### The maximum zone-centre phonon frequency without LO shift of crystals of space group P3m1 and the search for a given value

The question was which of 11 crystals of space group P3m1 has a maximum zone-centre phonon frequency without LO shift of 306 cm⁻¹, within 20 cm⁻¹. The maximum zone-centre phonon frequency without LO shift had to be calculated with PET-MAD-S 1.6 in UPET 0.3.1 for one candidate at a time. Each candidate's mean atomic mass, known in advance, is given below:

| candidate | mean atomic mass (u) |
|---|---|
| Al2BSbP2 | 41.41 |
| LaAlGaSb3 | 100.15 |
| NbSi4C5 | 26.53 |
| Si3Ge9Sn4 | 75.80 |
| In2PN | 68.66 |
| HfMoCN | 75.11 |
| Ru2MoCN2 | 56.35 |
| Ge2Sn9C | 102.14 |
| Cd4HgTe5 | 128.82 |
| Mg3Te2Se | 67.85 |
| Zn2BeSeS2 | 47.14 |

To choose the next candidate, I relied on earlier results for crystals of space group P3m1: those with a higher mean atomic mass mostly show a lower maximum zone-centre phonon frequency without LO shift. I began with In2PN, whose maximum zone-centre phonon frequency without LO shift came out as 501 cm⁻¹. That is too high, so I took a crystal with a higher mean atomic mass next: LaAlGaSb3, with a mean atomic mass of 100.15 u. It gave 303 cm⁻¹. That result identifies the crystal I was looking for, and no further candidates were examined.